Tuning the mean nearest-neighbour distance of Mg3Zn4O7 (R3m) by adjusting the biaxial strain in the (11-20) plane

We want to find the biaxial strain in the (11-20) plane at which Mg3Zn4O7 (R3m) has a mean nearest-neighbour distance of 1.9827 Å, allowing a tolerance of 0.0010 Å. The calculations use rigid-ion Morse in LAMMPS 22 Jul 2025. The calculations are restricted to the following settings: -1, 0, +1 and +2 %.

The initial setting is 0 %, and it gives 1.9686 Å. With the value too low, the choice of the next setting follows from the fact that stretching a crystal usually moves its atoms apart. Accordingly, +1 % is tried next, and it yields 1.9755 Å. A straight line through the last two runs reaches the target at about +2.0 %. The nearest available setting is +2 %, which gives 1.9833 Å. Since this matches the target of 1.9827 Å within the tolerance, no further runs are needed.